Target: minimum direct gap of 1.82 eV ± 0.08 eV among 9 crystals that contain tantalum. Candidates are calculated one by one with LDA in ABINIT 10.8.3. Known volumes per atom of the candidates, from earlier calculations:

| candidate | volume per atom (Å³) |
|---|---|
| TaRuAs (half-Heusler) | 16.8 |
| TaInPt (half-Heusler) | 19.3 |
| Sr2TaAlO6 (Fm-3m) | 11.3 |
| TaRuBi (half-Heusler) | 19.8 |
| TaAlPt (half-Heusler) | 17.7 |
| TaGaPt (half-Heusler) | 17.5 |
| TaTlPt (half-Heusler) | 19.8 |
| Ta2PbO6 (P-31m) | 13.8 |
| TaRuP (half-Heusler) | 15.9 |

Among crystals that contain tantalum, a larger volume per atom has mostly gone with a smaller minimum direct gap in earlier results. The search uses this to pick candidates. Run 1, TaRuAs: 1.09 eV. To bring the value up, Ta2PbO6 is chosen for its smaller volume per atom (13.8 Å³). Result: 3.02 eV. Drawing a straight line through the last two results gives about 15.7 Å³ for the volume per atom. Of those left, TaRuP (15.9 Å³) is nearest: 1.70 eV. The search ended without a match. Based on the results so far and the search rule, the wanted crystal should have a volume per atom between 13.8 Å³ and 15.9 Å³, but none of the untried candidates falls in that range. The closest result was that of TaRuP, at 1.70 eV.